### Crystals of space group C2/m screened for a target formation energy

Which of 12 crystals of space group C2/m has a formation energy of -0.68 eV/atom, within 0.04 eV/atom? The formation energy is calculated for one candidate at a time, with PBEsol in VASP 6.6.1. The candidates and their known mean atomic mass are as follows.

```
candidate   mean atomic mass (u)
Nb5Te2S2                      87
Na2HfZnO4                     44
WMo2Si2Ge4                    80
TiTaV2C4                      47
FeCo2Pd2                      77
Ta2W2Mo3                     145
Co2NiSn2S2                    68
Co3Pt2                       113
ZrNbW2C4                      75
Ru3OsP8                       62
Ta2Nb2VN5                     67
Co3AuSn4                     106
```

Among crystals of space group C2/m, a higher mean atomic mass has mostly been found together with a higher formation energy in earlier results. The search makes use of this. Starting with Co3AuSn4, the formation energy is found to be -0.12 eV/atom. This is too high, so a crystal with a lower mean atomic mass is chosen next: WMo2Si2Ge4, with a mean atomic mass of 80 u. It gives -0.28 eV/atom. The value is above the target, which points to a lower mean atomic mass. Accordingly, Ru3OsP8 (mean atomic mass 62 u) is calculated and gives -0.67 eV/atom. Since this is within the tolerance, this crystal is the one that was looked for.